To find the strain along [0001] under uniaxial stress at which LiInO2 (R-3m) has a minimum direct gap of 3.309 eV (within 0.004 eV), I ran a series of LAK calculations with VASP 6.6.1. Runs are only possible at -1.5, -0.75, 0, +0.75 and +1.5 %, so the answer has to come from one of those settings.

Starting at +1.5 %, the calculation yields 3.279 eV. The first run used the setting at the very end of the range, and its result was too low, so the search continued with the settings on the only side left, beginning with 0 %. It gave 3.337 eV. From a straight line through the last two runs, the target should be met at around +0.72 %. The closest setting is +0.75 %, and it gives 3.310 eV. That falls within the tolerance, so no further runs are needed.